**MgGeO3 (Cmcm) and biaxial strain in the (100) plane: a step-by-step search for a wanted volume per atom**

Our question is at what biaxial strain in the (100) plane the volume per atom of MgGeO3 (Cmcm) reaches 9.008 Å³, allowing a tolerance of 0.020 Å³. To answer it, we run calculations with PBEsol in the unnamed plane-wave code. Only -1, -0.5, 0, +0.5 and +1 % are available as settings for the runs, and any answer must be chosen from among them.

We begin with a first run at 0 %, which gives 9.176 Å³.

Since the result so far is too high and since stretching a crystal usually gives it more volume, the sensible next step is −0.5 %. Running it gives 9.096 Å³.

The last two runs define a straight line that crosses the target at around −1.05 %. At −1 %, the closest setting to that, the result is 9.016 Å³.

This is close enough to 9.008 Å³ to count as a match, so no further runs are needed. In total we made three runs.